For Sc2Se3 (Pnma), we look for the biaxial strain in the (001) plane that brings the volume per atom to 21.399 Å³, allowing a tolerance of 0.050 Å³. Each run is an HSE06 calculation in the unnamed plane-wave code. Only the following settings can be computed: 0, +1.5, +3 and +4.5 %.

At 0 %, the first calculation yields 21.081 Å³.

We know that stretching a crystal usually gives it more volume. With the current value too low, this points to +3 % as the next setting, and the run there gives 21.764 Å³.

Fitting a straight line to the last two points, we expect the target at roughly +1.4 %. The closest available choice, +1.5 %, yields 21.424 Å³.

This value is close enough to the target, so the search is finished.